The question was at which pressure the volume per atom of MnB2 (P6/mmm) reached 7.20 Å³, within 0.02 Å³. We answered it with PBEsol calculations in GPAW 26.7.0. Runs were possible only at 0, 5, 10, 15 and 20 GPa.

The search began at 15 GPa, which gave 7.08 Å³. We had a value that was too low. The physics was clear: pressure lowers the volume per atom. So 10 GPa came next. Its result was 7.20 Å³. The target was 7.20 Å³, and this result fell within the tolerance. The search ended.